# Screen of crystals that contain germanium by density

This section looks for a crystal among 11 crystals that contain germanium whose density is 3.561 g/cm³, within 0.100 g/cm³. Candidates are calculated one after another with LDA in CP2K 2026.2. Already available for all candidates is the mean atomic mass, given in this table.

| candidate | structure | mean atomic mass (u) |
|---|---|---|
| Ge2Sb2Te5 | P-3m1 | 114.1 |
| Al2Ge2S5 | P-3m1 | 39.9 |
| GeBiSbTe4 | R-3m | 130.5 |
| SiGe2Sn3 | Imm2 | 88.2 |
| GeSnTeSe | Pmm2 | 99.5 |
| Si4Ge7Sn5 | P3m1 | 75.9 |
| SiGeSn | Cm | 73.1 |
| Si2Ge | Cm | 42.9 |
| Y2MgGe2 | P4/mbm | 69.5 |
| SiGe15 | P3m1 | 69.8 |
| Si5Ge2C | P-42m | 37.2 |

Within crystals that contain germanium, earlier results point to a higher density for those with a higher mean atomic mass, in most cases. This serves as a guide in the search.

A first calculation for SiGe2Sn3 yields a density of 5.490 g/cm³. Since the value is above the target, a candidate with a lower mean atomic mass is chosen: Al2Ge2S5, at 39.9 u. Its result is 3.681 g/cm³. The result exceeds the target. Moving to a lower mean atomic mass, the next candidate is Si5Ge2C (37.2 u), which gives 3.598 g/cm³. The search ends here, since this crystal meets the target of 3.561 g/cm³.